MACE-MPA-0 calculations in MACE are used to find the pressure at which the density of InNi2Sb (P2_1) equals 9.138 g/cm³ to within 0.050 g/cm³. Runs are available at 0, 4, 8 and 16 GPa and at no other settings.

The first run, at 8 GPa, gives 9.420 g/cm³.

The value obtained so far is too high. Since pressure raises the density, the next run uses 4 GPa, which gives 9.143 g/cm³. The result is close enough to the target of 9.138 g/cm³, and no further runs are needed.